Finding the pressure that gives Ag2PdPbO4 (I-4m2) the wanted density

Question: which pressure brings the density of Ag2PdPbO4 (I-4m2) to 9.00 g/cm³, within 0.02 g/cm³? We use MACE-MPA-0 calculations in MACE 0.3.16 to find out. You can run the calculation at 0, 1.5, 3 and 4.5 GPa, but at no other setting.

At 4.5 GPa, the first run gives 9.16 g/cm³.

With 1.5 GPa we get 8.84 g/cm³. We chose this setting because the last value was too high and pressure raises the density.

We draw a straight line through the last two results. It meets the target at about 3.0 GPa. We run at 3 GPa, the closest setting we have, and get 9.01 g/cm³.

We are close enough to 9.00 g/cm³ now, so we stop. In total we made three runs.